This search goes through 17 crystals that contain sulfur, one at a time, until one shows a band gap of 1.718 eV within 0.100 eV. Method: RPBE in GPAW.

Known volume per atom of the candidates, taken from earlier calculations:

| candidate | structure | volume per atom (Å³) |
|---|---|---|
| ZnCd2SeS2 | P3m1 | 26.1 |
| Ge4TeS3 | Pm-3m | 22.7 |
| YTlS2 | R-3m | 27.6 |
| Zn4SeS3 | P-43m | 21.7 |
| Zr3Te2S | R32 | 22.6 |
| MnHgS2 | P-4m2 | 25.4 |
| Zn2SeS | P-4m2 | 22.6 |
| Zn4Se3S | P-43m | 23.5 |
| CdHgS2 | P-4m2 | 27.6 |
| ZnBeS2 | P-4m2 | 17.8 |
| Ge4Te3S | Pm-3m | 26.2 |
| Hg3TeSeS | P3m1 | 32.8 |
| ZnS | zinc blende | 20.9 |
| PbS | rock salt | 28.0 |
| HgPbS2 | P-4m2 | 32.8 |
| Y2SO2 | P-3m1 | 16.9 |
| CdZnS2 | P-4m2 | 23.8 |

The choice follows earlier results for crystals that contain sulfur: those with a larger volume per atom mostly have a smaller band gap.

CdZnS2 is calculated first and gives 1.427 eV. That is below the target, so the next candidate should have a smaller volume per atom: Zr3Te2S, whose volume per atom is 22.6 Å³. It gives 0.000 eV. For Zr3Te2S the value moved away from the target, against the rule of thumb. The volume per atom alone does not decide, and the search continues. Since the value is too low, ZnBeS2 is tried next for its smaller volume per atom of 17.8 Å³. It gives 3.233 eV. Following a straight line through the last two results, a volume per atom of about 20.0 Å³ should fit. ZnS, with 20.9 Å³, is the nearest remaining and gives 2.024 eV. A linear estimate from the last two results points to a volume per atom near 21.7 Å³. The closest remaining candidate is Zn4SeS3, at 21.7 Å³, which gives 1.750 eV. Found after five runs: this crystal is within the tolerance of the target value.